Among 12 crystals of space group Cm that contain nitrogen, I looked for one with a maximum zone-centre phonon frequency without LO shift of 1382.67 cm⁻¹, give or take 10.00 cm⁻¹. Each candidate was calculated separately with PET-OMat-S in UPET 0.3.1. For each candidate, the mean nearest-neighbour distance is already available from earlier calculations:

```
candidate,mean nearest-neighbour distance (Å)
Sc4Al3N7,2.09
Sc4In3N7,2.26
Nb3CrC2N2,2.15
AlB2PN2,1.54
TaNb3C2N2,2.11
Ta5NbN6,2.09
SiGeN2O,1.72
Sc4Ga3N7,2.14
Ta3SbN4O4,1.95
ScAl2GaN4,1.93
Al2Ga3SbN6,1.95
ScGa5N6,1.97
```

Among crystals of space group Cm that contain nitrogen, the earlier data show mean nearest-neighbour distance and maximum zone-centre phonon frequency without LO shift mostly moving in opposite directions: a larger mean nearest-neighbour distance usually means a lower maximum zone-centre phonon frequency without LO shift. The choice of candidates follows that.

Starting with Nb3CrC2N2, the calculated maximum zone-centre phonon frequency without LO shift is 669.93 cm⁻¹. That's too low, so next is a crystal with a smaller mean nearest-neighbour distance: SiGeN2O, at 1.72 Å. It gives 968.48 cm⁻¹. Since the result is below the target, I picked a crystal with a smaller mean nearest-neighbour distance, AlB2PN2 with 1.54 Å, and got 1389.29 cm⁻¹. This one meets the target of 1382.67 cm⁻¹, so the search ends here after three runs.